### Cs2CdPbBr6 (Fm-3m): finding the right biaxial strain in the (001) plane for a target strain normal to the plane

What biaxial strain in the (001) plane puts the strain normal to the plane of Cs2CdPbBr6 (Fm-3m) at -0.927 %? Within 0.100 % is good enough. We try settings one by one with PBE+D3(BJ) in CP2K 2026.2. The choices are -2, -1, +1 and +2 %. Those are the only settings we can run.

Start with -2 %. It comes out at 1.085 %.
Our value is too high. Because a crystal that is stretched in a plane usually gets thinner across it, the next step is -1 %. It gives 0.530 %.
Put a straight line through those two points. The target sits at roughly +1.6 %. We run +2 %, the nearest setting, and get -0.984 %.
That is within the tolerance. We stop here.